The question here is which of 11 crystals of four elements has an effective hole mass of 2.0 mₑ, within 0.1 mₑ, with the effective hole mass calculated for one candidate at a time at the LAK level in VASP. The crystal structures used here had previously been relaxed with r2SCAN.

For each of the candidates, the band gap has already been calculated in earlier work, and these values are collected in the table below.

| candidate | structure | band gap (eV) |
|---|---|---|
| YTaNi2Sn2 | R3m | 0.5 |
| Na2Mg2SbP | Cm | 1.1 |
| YVNi2Sn2 | R3m | 0.5 |
| Mg4Si3GeN8 | P1 | 4.8 |
| CsRbBr2O6 | R3m | 4.5 |
| YNbNi2Sn2 | R3m | 0.5 |
| Cd12TeSe2S9 | P31m | 1.2 |
| YSc4InN6 | Cm | 1.1 |
| SrTiAl2O6 | I-42m | 1.8 |
| YScIn2N4 | Pm | 1.9 |
| SiGeSn2O8 | Pmmn | 2.8 |

Since earlier results for crystals of four elements show that those with a larger band gap mostly have a larger effective hole mass, the band gap of each candidate offered a guide to where its effective hole mass would lie.

The first calculation, for SiGeSn2O8, returns 1.5 mₑ. As the result falls short of the target, the search turns to a crystal with a larger band gap, namely CsRbBr2O6 (4.5 eV), and obtains 2.1 mₑ. With a result of 2.1 mₑ, CsRbBr2O6 satisfies the target of 2.0 mₑ, and the search ends after two runs.